### Finding a crystal of a chosen band gap among crystals that contain chlorine

Target: a band gap of 0.8 eV, within 0.2 eV, among 8 crystals that contain chlorine. Each candidate is calculated in turn with LDA in FLEUR MaX-R8.1. The geometries used here come from an earlier relaxation with PBEsol.

The candidates, with their known mean atomic mass:

```json
[
  {"candidate": "K2ClF (P4/mmm)", "mean atomic mass (u)": 33.2},
  {"candidate": "LaSCl (P4/nmm)", "mean atomic mass (u)": 68.8},
  {"candidate": "CaCl2 (Pnnm)", "mean atomic mass (u)": 37.0},
  {"candidate": "K2PtCl6 (Fm-3m)", "mean atomic mass (u)": 54.0},
  {"candidate": "Cs2SnPbBr3Cl3 (Cmmm)", "mean atomic mass (u)": 93.8},
  {"candidate": "LiCuBrCl (Pm)", "mean atomic mass (u)": 46.5},
  {"candidate": "Cd2SbCl (P3m1)", "mean atomic mass (u)": 95.5},
  {"candidate": "BaCaCl2F2 (R3m)", "mean atomic mass (u)": 47.7}
]
```

Earlier results for crystals that contain chlorine show that those with a higher mean atomic mass mostly have a smaller band gap. This was used to guide the choice.

First candidate: K2PtCl6. Result: 1.6 eV.

To bring the result down, LaSCl is calculated next, with a higher mean atomic mass of 68.8 u. It gives 0.9 eV.

This crystal matches the target, so the search is stopped. Total: two runs.